In2BiSb (P4mm): finding the share of In replaced by Al that gives a chosen density of states near the Fermi level

The task is to find the share of In replaced by Al that gives In2BiSb (P4mm) a density of states near the Fermi level of 0.343 states/eV per atom, to within 0.006 states/eV per atom. The density of states near the Fermi level is calculated with PBE+D3 in VASP. A separate relaxation with PBE+D3(BJ) supplied the crystal structures. Only the settings 0, 25, 50, 75 and 100 % can be computed.

The first run, at 75 %, gives 0.246 states/eV per atom. This is too low. One run does not show which way to go, so a second run follows at 25 %. It gives 0.327 states/eV per atom.

A further step in the same direction is needed. The run at 0 % gives 0.347 states/eV per atom. The result falls within the tolerance around the target. The search is complete after three runs.